We ask what strain along [001] under uniaxial stress brings the volume per atom of TaFePb2O6 (Pmm2) to 13.225 Å³, allowing a deviation of 0.010 Å³. The answer is sought through calculations with r2SCAN in VASP 6.6.1. It should be kept in mind that the available settings are restricted to -1, 0, +1 and +2 %, and no calculation can be performed between or beyond them.

The first run, at 0 %, gives 13.161 Å³. It is known that stretching a crystal usually gives it more volume. With the current value too low, this fixes the side on which the search must continue, and the run with +1 % returned 13.228 Å³. That is close enough to 13.225 Å³, so no further run is needed.